**Screening crystals that contain zirconium by minimum direct gap**

This exercise looks for a minimum direct gap of 3.07 eV, within 0.20 eV, among 10 crystals that contain zirconium. Candidates are run one after the other with vdW-DF-cx in SIESTA 5.4.2.

For each candidate the mean nearest-neighbour distance is already known from previous calculations, as shown below.

```
candidate     structure  mean nearest-neighbour distance (Å)
Rb2Zr2Au2PN3       Fmm2                                 2.24
ZrS2           P4_2/nmc                                 2.55
ZrMo2O8           P-3m1                                 1.80
ZrBN2Cl           I-4m2                                 1.80
ZrGeO4            P-4m2                                 1.97
NaLaZr2O6          Amm2                                 2.16
ZrHf3O8           I-42m                                 2.07
ZrHfO4           I4_1/a                                 2.07
ZrAl2Ru           F-43m                                 2.74
ZrHfSe3S3            Pm                                 2.46
```

Within crystals that contain zirconium, earlier results show that the minimum direct gap is mostly smaller when the mean nearest-neighbour distance is larger. Candidates are chosen with this in mind.

The search begins with ZrAl2Ru, which gives 0.32 eV.

This is too low, so the next candidate has a smaller mean nearest-neighbour distance: Rb2Zr2Au2PN3, with 2.24 Å. It gives 0.74 eV.

The result falls short of the target. We pick a crystal with a smaller mean nearest-neighbour distance, ZrMo2O8 at 1.80 Å, and obtain 3.01 eV.

This is the crystal the search was looking for.